This entry searches 12 crystals that contain tungsten for a transverse speed of sound of 3.30 km/s within 0.06 km/s. Each candidate is calculated in turn with PET-OMat-S in UPET. For every candidate the mean atomic mass is available beforehand:

| candidate | structure | mean atomic mass (u) |
|---|---|---|
| AlWC2 | P-6m2 | 58.7 |
| NbW3CN3 | P3m1 | 87.3 |
| HfTi5W2C8 | C2/m | 55.1 |
| Ta2Nb2WP5 | R-3m | 88.6 |
| TaNb4W8Mo | Amm2 | 151.4 |
| HfVWC2 | R3m | 87.5 |
| TaNb4W2Mo3 | Amm2 | 120.8 |
| TaW | Cmmm | 182.4 |
| Nb5W3 | Cmm2 | 127.0 |
| TiIr2WO8 | Cmm2 | 62.0 |
| TaWCN | P4/mmm | 97.7 |
| Ag2WSnO6 | R-3 | 61.4 |

In earlier results for crystals that contain tungsten, those whose mean atomic mass is higher mostly have a lower transverse speed of sound. The selection follows this rule, restricted to crystals that contain tungsten.

The search begins with TaNb4W2Mo3, whose transverse speed of sound comes out at 2.41 km/s.

Below target, so a lower mean atomic mass is needed. TiIr2WO8, at 62.0 u, gives 3.27 km/s.

This crystal is the one sought, and the search ends after two runs.